Using MACE-MPA-0 in MACE, we search 13 crystals that contain barium for one with a Young's modulus of 203 GPa, allowing a deviation of 7 GPa. Candidates are calculated one at a time.

The volume per atom of each candidate is known from earlier calculations and is listed below.

| candidate | structure | volume per atom (Å³) |
|---|---|---|
| Ba3GaO5 | I4/mcm | 18.1 |
| Ba4BiSb2AsO12 | I4/mmm | 15.5 |
| BaMg2Bi2 | P-3m1 | 34.6 |
| Ba3GeS4 | Pm-3m | 30.9 |
| BaBe2P2 | I4/mmm | 18.5 |
| Ba2TaGaO6 | Fm-3m | 13.6 |
| Ba3Sn2O7 | I4/mmm | 16.0 |
| BaCaNb2O6 | P4mm | 13.9 |
| BaSr2Ca3Hg4 | Pm | 34.8 |
| Ba4BiSb | Cmcm | 44.6 |
| Ba2BiPO6 | Fm-3m | 14.1 |
| BaGe2PbO6 | P4/mmm | 12.3 |
| BaIn2SbP | P6_3mc | 33.0 |

Among crystals that contain barium, earlier results suggest that the Young's modulus is mostly lower when the volume per atom is larger. The search makes use of this trend. The search starts with BaCaNb2O6, which gives 168 GPa. The value falls short of the target, so we go to a smaller volume per atom. For BaGe2PbO6 (volume per atom 12.3 Å³), the result is 226 GPa. Since the result is above the target, we look for a larger volume per atom. Ba2TaGaO6, at 13.6 Å³, gives 199 GPa. Ba2TaGaO6 gives 199 GPa, close enough to 203 GPa, and the search is complete.